Using GPAW with PBE, we search for the share of Br replaced by Cl that brings the band gap of PbBr2 (single layer) to 3.055 eV within 0.020 eV. No setting other than 0, 33.3, 50, 83.3 and 100 % can be sampled.

The search begins at 83.3 %, with a result of 2.980 eV. With the result below the target and only one point available, a run at 50 % tests the direction. It returns 2.861 eV. The last step went the wrong way, so 100 %, on the other side, is next. It gives 3.044 eV. The result is close enough to the target of 3.055 eV, so no further runs are needed.